We are looking for a shear modulus of 57 GPa, within 2 GPa, among 12 crystals that contain oxygen. The shear modulus is calculated for one crystal at a time, with SevenNet-0+D3(BJ) in SevenNet 0.13.0.

From earlier calculations we already know the formation energy of every candidate:

<table>
<tr><th>candidate</th><th>formation energy (eV/atom)</th></tr>
<tr><td>Ba3ZrHf2O9 (P-3m1)</td><td>-3.4624</td></tr>
<tr><td>LiTi2BiO6 (P4/mmm)</td><td>-2.4498</td></tr>
<tr><td>TaNbGa2O8 (P2)</td><td>-2.4182</td></tr>
<tr><td>LuIn3O6 (R3)</td><td>-2.1961</td></tr>
<tr><td>AlGa2InO6 (P-3m1)</td><td>-2.0900</td></tr>
<tr><td>ScTaSiGeO8 (I-4m2)</td><td>-2.7228</td></tr>
<tr><td>Zn2PbO4 (spinel)</td><td>-1.1820</td></tr>
<tr><td>NbBiO4 (P2/c)</td><td>-2.1335</td></tr>
<tr><td>Sr2TaInO6 (P4/mmm)</td><td>-2.7182</td></tr>
<tr><td>KScSn2O6 (Amm2)</td><td>-2.0707</td></tr>
<tr><td>Ba3ZrPb2O9 (P-3m1)</td><td>-2.3428</td></tr>
<tr><td>Y2AlGaO6 (R3)</td><td>-3.1066</td></tr>
</table>

To choose the next candidate, we use a trend from earlier results for crystals that contain oxygen: where the formation energy is higher, the shear modulus is mostly lower. The first candidate is ScTaSiGeO8. Its shear modulus comes out as 87 GPa. Too high a result points to a higher formation energy, and KScSn2O6, at -2.0707 eV/atom, is calculated next, yielding 56 GPa. That matches the target of 57 GPa, so the search ends with this crystal.